In this part I wanted to find out at which pressure the minimum direct gap of SrHfO3 (R3m) reaches 4.025 eV, within 0.004 eV. To answer this I ran calculations with PBEsol in VASP 6.6.1. My calculations are limited to the settings 0, 5, 10 and 20 GPa.

The first calculation was at 20 GPa, and the result was 3.940 eV. I began with the extreme setting, but the value it gave was too low. All remaining settings lay on one side of it. With 10 GPa I obtained 3.969 eV. That step was in the right direction, though not large enough, so I kept going to 0 GPa. There I got 4.024 eV. I reached the target at 0 GPa with a value of 4.024 eV, after three runs.